At what share of Cl replaced by Br does the lattice parameter a of KCl (rock salt) come to 6.455 Å, within 0.010 Å? To answer this, we ran calculations with PBEsol in VASP at a sequence of settings. The calculations could only be carried out at 0, 25, 50, 75 and 100 %, so the answer has to be read from these settings.

At 0 %, the first calculation returned 6.247 Å. Since the first result was too low and had come from a setting at the edge of the range, every remaining candidate lay on a single side of it. The search moved to 50 %, and this run gave 6.414 Å. That step was in the right direction but fell short, and going on to 100 % gave 6.556 Å. Drawing a straight line through the two most recent results puts the target near 64 %. We therefore chose 75 %, which is as close as the settings allow, and found 6.487 Å. With the neighbouring settings 50 % and 75 % bracketing the target of 6.455 Å but neither result within the tolerance, the search concluded without success. Of the two, 75 % came nearest, at 6.487 Å. Linear interpolation between them gives an estimate of about 64 %.